## Screening films with (10-11) faces by ionisation energy

Which of 13 films with (10-11) faces has an ionisation energy of 6.9 eV, to within 0.2 eV? We calculate the ionisation energy one candidate at a time with PBE in VASP 6.6.1. Here are the mean nearest-neighbour distances of the candidates, from calculations done before.

\begin{tabular}{lrrr}
\hline
candidate & crystal structure & film & mean nearest-neighbour distance (Å) \\
\hline
Hf2P2S(10-11) & P-3m1 & 6.2 Å & 2.4572 \\
Rb2O(10-11) & R-3m & 7.3 Å & 2.6778 \\
BaCd2P2(10-11) & P-3m1 & 6.9 Å & 2.7415 \\
Al4C3(10-11) & R-3m & 5.8 Å & 1.9375 \\
In2S3(10-11) & R-3c & 11.0 Å & 2.5492 \\
LiNbO3(10-11) & R-3 & 8.7 Å & 1.8903 \\
In2O3(10-11) & R-3c & 4.6 Å & 2.0933 \\
MgAl2C2(10-11) & P-3m1 & 10.5 Å & 2.0840 \\
Al2S3(10-11) & R-3c & 7.5 Å & 2.3518 \\
ZnSnO3(10-11) & R-3 & 8.8 Å & 2.0096 \\
Ga2O3(10-11) & R-3c & 6.3 Å & 1.8938 \\
Lu2O3(10-11) & P-3m1 & 10.9 Å & 2.0984 \\
Te(10-11) & P3\_121 & 9.5 Å & 2.8835 \\
\hline
\end{tabular}

In earlier results for films with (10-11) faces, a larger mean nearest-neighbour distance usually came with a lower ionisation energy. The search makes use of this.

First we calculate Hf2P2S(10-11) and obtain 3.8 eV. We need a higher value, so we choose Ga2O3(10-11) with its smaller mean nearest-neighbour distance of 1.8938 Å. It gives 7.6 eV. A straight line through the last two results puts the target at a mean nearest-neighbour distance of about 1.9976 Å. Of the crystals left, ZnSnO3(10-11) comes nearest, at 2.0096 Å, and gives 6.8 eV. This crystal meets the target of 6.9 eV, so the search stops after three runs.